What strain along [001] under uniaxial stress puts the uniaxial stress of CdS (zinc blende) at −0.507 GPa? Within 0.060 GPa is good enough. We try settings one by one with PBEsol in VASP. Runs are possible at -2, -1, +1 and +2 %. That's the full list.

Start with −1 %. It comes out at −0.265 GPa. The last value was too high. We know more stretching needs more tensile stress. That tells us the side to search. −2 % is next, and it gives −0.513 GPa. This one is within the tolerance. So we are finished. It took two runs. Between the runs, an interpolation puts exactly −0.507 GPa near −1.98 %.